The task is to pick out, among 14 crystals that contain titanium, one with a minimum direct gap of 0.56 eV, within 0.10 eV. Each candidate is calculated in turn with r2SCAN+D3(BJ) in the unnamed plane-wave code. Each candidate's mean nearest-neighbour distance has been calculated before, and those values are collected below.

| candidate | structure | mean nearest-neighbour distance (Å) |
|---|---|---|
| TiSiO4 | Cmmm | 1.816 |
| NaSr2LaTi4O12 | P-42m | 2.071 |
| HfTiS6 | Pm | 2.287 |
| TiO2 | rutile | 1.945 |
| TiO2 | I4_1/amd | 1.929 |
| TiSnSe2S2 | P3m1 | 2.542 |
| TiO2 | P6_222 | 1.806 |
| MgTiO3 | R3c | 1.885 |
| Zr3TiO8 | Pm-3m | 2.142 |
| TiSiO4 | P-6m2 | 1.658 |
| LiLaTi2O6 | P4/mmm | 2.071 |
| Ti4BrN4Cl3 | Fmm2 | 2.155 |
| La2MgTiO6 | R-3 | 2.049 |
| HfTiO6 | Pm | 1.773 |

Past results for crystals that contain titanium suggest that a larger mean nearest-neighbour distance mostly comes with a smaller minimum direct gap. The search leans on that tendency when picking candidates.

The calculation begins with Zr3TiO8 and returns 2.06 eV. Being too high, the result points towards a larger mean nearest-neighbour distance, so TiSnSe2S2 is tried next. Its mean nearest-neighbour distance is 2.542 Å, and it yields 0.50 eV. That falls inside the tolerance, so this is the crystal the search set out to find.